The question is at which pressure the density of Al (fcc) reaches 3.02 g/cm³, within 0.02 g/cm³. It is answered by AM05 calculations in VASP. No settings other than 0, 4, 8 and 16 GPa are accessible for the runs.

A first run at 0 GPa gives 2.79 g/cm³.

It is known that pressure raises the density. With the current value too low, the search was therefore moved to 8 GPa, which gave 3.01 g/cm³. The result lies close enough to the target, and no further runs are needed. In total, two runs were made.